Among 12 crystals that contain indium, we look for one with a volume per atom of 12.5 Å³ within 0.7 Å³, calculating the volume per atom with RPBE in SIESTA for one candidate at a time.

Each candidate comes with a known mean atomic mass, collected in the table below.

| candidate | structure | mean atomic mass (u) |
|---|---|---|
| GaIn2As2N | P3m1 | 77 |
| La2InBiO6 | P-6m2 | 70 |
| AlIn3As4 | Pmm2 | 84 |
| La3InN | Pm-3m | 109 |
| Sc2InN3 | Immm | 41 |
| AlIn2As3 | P3m1 | 80 |
| Ga3InP4 | R3m | 56 |
| AlInO3 | R32 | 38 |
| Sc3InN4 | P4/mmm | 38 |
| Al6InSb7 | R3m | 81 |
| Mg3In3Si2 | Pm | 59 |
| MgAlInS4 | Imma | 42 |

Among crystals that contain indium, a higher mean atomic mass mostly goes with a larger volume per atom, according to earlier results. The search uses this to pick the next candidate.

For the first candidate, La3InN, the calculation yields 28.1 Å³.

The value exceeds the target, so we move to Mg3In3Si2, whose mean atomic mass of 59 u is lower. It gives 24.0 Å³.

Since the result is too high, the next candidate has a lower mean atomic mass. We choose AlInO3 (38 u) and obtain 11.3 Å³.

Drawing a straight line through the two latest results, we expect the target at a mean atomic mass of about 40 u. We take Sc2InN3, at 41 u the closest left, and obtain 12.3 Å³.

This crystal meets the target of 12.5 Å³, and the search stops.